We look for the biaxial strain in the (001) plane that brings the in-plane stress of CaF2 (fluorite) to -2.043 GPa within 0.500 GPa, using PBEsol in Quantum ESPRESSO 7.5. Runs are possible at -2.4, -1.2, +1.2 and +2.4 %, and at no other setting.

A first run at +2.4 % returns 4.166 GPa. We know that more stretching needs more tensile stress. With the current value too high, this points to -1.2 %, which yields -2.347 GPa. We accept this result, since it falls within the tolerance around the target -2.043 GPa. The search ends after two runs.